We want to find the pressure at which Li2O (antifluorite) has a linear thermal expansion coefficient at 300 K of 14.8 ×10⁻⁶/K, to within 0.4 ×10⁻⁶/K, using PBEsol in VASP. Only the settings 0, 2.5, 5 and 10 GPa are available for runs, so the search is limited to these.

A first run at 0 GPa comes out at 19.3 ×10⁻⁶/K.
The first run used the setting at the very end of the range, and its result came out too high. That leaves only the settings on one side of it, so the next run used 2.5 GPa, which gave 16.7 ×10⁻⁶/K.
Fitting a straight line through the two most recent results gives about 4.3 GPa, and the nearest setting, 5 GPa, yields 14.7 ×10⁻⁶/K.
That is close enough to the target of 14.8 ×10⁻⁶/K, and no further runs are needed.